# Finding the strain along [110] under uniaxial stress that gives LaTa2AgO7 (I-4m2) a chosen band gap

We want the band gap of LaTa2AgO7 (I-4m2) to come to 1.57 eV, give or take 0.01 eV, by changing the strain along [110] under uniaxial stress. Each run is a calculation with PBE in Quantum ESPRESSO. Only the following settings are available for runs: -2, -1, 0, +1 and +2 %.

We begin at +2 % and obtain 1.44 eV. An initial calculation at the limit of the range gave a value below the target. Only settings in one direction are therefore left, and 0 % follows with 1.52 eV. A straight line through the last two runs reaches the target at about -1.2 %. The nearest available setting is -1 %, which gives 1.55 eV. If the value changes linearly, the target lies at about -1.7 %. So we take -2 %, the nearest setting, and find 1.57 eV. That is within the tolerance, and the search is complete.